## Finding the biaxial strain in its plane at which Bi2Te2S (single layer) has a given band gap

Find the biaxial strain in its plane for which the band gap of Bi2Te2S (single layer) equals 0.77 eV, within 0.02 eV. The calculations use PBEsol and run in GPAW 26.7.0. Before these calculations, the structures had been relaxed with PBE. Only the following settings can be computed: 0, +1, +2 and +4 %.

We start at 0 %. The result is 0.94 eV.

Since the first run sits at the end of the range and gives a value that is too high, only one direction is open. We try +2 %. This gives 0.78 eV. This is within the tolerance, so the search ends.